Among 8 crystals of space group P-4m2, we look for one with a minimum direct gap of 0.919 eV, to within 0.060 eV. Each candidate is calculated in turn with PBE+rVV10L, using VASP 6.6.1.

Earlier calculations give the volume per atom of each candidate, as listed below.

```
candidate,volume per atom (Å³)
LuTaN2F2,11.95
MgZnO2,12.15
KMgScN2,19.26
LuNbO4,11.36
ZrHfO4,11.25
HfSnO4,11.44
LuSbN2F2,12.73
Ga2AsP,21.95
```

For crystals of space group P-4m2, earlier results suggest that where the volume per atom is larger, the minimum direct gap is mostly smaller. That points us toward the next candidate.

First we calculate LuTaN2F2 and obtain 2.402 eV.

That is too high, so we turn to a crystal with a larger volume per atom: KMgScN2, whose volume per atom is 19.26 Å³. It gives 2.284 eV.

The result exceeds the target. Next comes Ga2AsP, with a larger volume per atom of 21.95 Å³, and it gives 0.881 eV.

With this crystal the target of 0.919 eV is met, and the search ends after three runs.